I ran PBE in VASP 6.6.1 to find the biaxial strain in the (0001) plane at which HfTiSi2C4 (P3m1) reaches a density of 5.474 g/cm³. The tolerance was 0.020 g/cm³. The runs are limited to -3, -1.5, 0, +1.5 and +3 %.

I started at +3 %. That gives 5.249 g/cm³. Right now the value is too low. Since stretching a crystal usually lowers its density, I moved to +1.5 %. The value there is 5.361 g/cm³.

From the last two runs, a linear estimate gives about 0.0 %. The closest available choice is 0 %. The result there is 5.477 g/cm³. This is close enough to 5.474 g/cm³. The search ends after three runs.